The task is to find, among 14 films with (11-20) faces that contain tellurium, one whose ionisation energy is 6.076 eV to within 0.060 eV. Each candidate is calculated in turn with r2SCAN in VASP. We start from known values. The band gap of each candidate has been calculated before, and the table shows the results.

| candidate | crystal structure | film | band gap (eV) |
|---|---|---|---|
| ZnCd2TeSe2(11-20) | P3m1 | 8.8 Å | 1.835 |
| CdPbTeSe(11-20) | R3m | 6.4 Å | 1.989 |
| SrGeTeO6(11-20) | P312 | 10.2 Å | 2.323 |
| PdTeSe(11-20) | P3m1 | 3.9 Å | 0.684 |
| Mg2TeSe(11-20) | – | 8 Å, Te at the surface | 3.291 |
| Cd2TeS(11-20) | R3m | 8.7 Å | 1.817 |
| MgCdTe2(11-20) | P3m1 | 4.6 Å | 3.055 |
| CdHg2Te2Se(11-20) | P3m1 | 4.6 Å | 1.784 |
| CdTe(11-20) | wurtzite | 6.9 Å | 2.233 |
| SnPb2Te2Se(11-20) | P-3m1 | 4.4 Å | 1.308 |
| GeSn4Te4Se(11-20) | R3m | 4.3 Å | 1.116 |
| Ge2SnTe2Se(11-20) | P3m1 | 4.2 Å | 1.085 |
| CdHgTeSe(11-20) | P3m1 | 6.8 Å | 1.568 |
| Zn5Te4Se(11-20) | R3m | 8.5 Å | 2.233 |

For films with (11-20) faces that contain tellurium, earlier results suggest that the ionisation energy tends to be higher when the band gap is larger. We let this guide the search.

For the first candidate, Ge2SnTe2Se(11-20), we obtain an ionisation energy of 4.999 eV.

The result is below the target. The next candidate should have a larger band gap, so we take Zn5Te4Se(11-20) (2.233 eV) and obtain 5.547 eV.

This is too low, so we turn to a crystal with a larger band gap: Mg2TeSe(11-20), with 3.291 eV. It gives 6.339 eV.

A straight line through the last two results puts the target at a band gap of about 2.940 eV. Of the remaining crystals, MgCdTe2(11-20) comes nearest (3.055 eV), and it gives 6.070 eV.

This is the crystal we were looking for, so the search ends after four runs.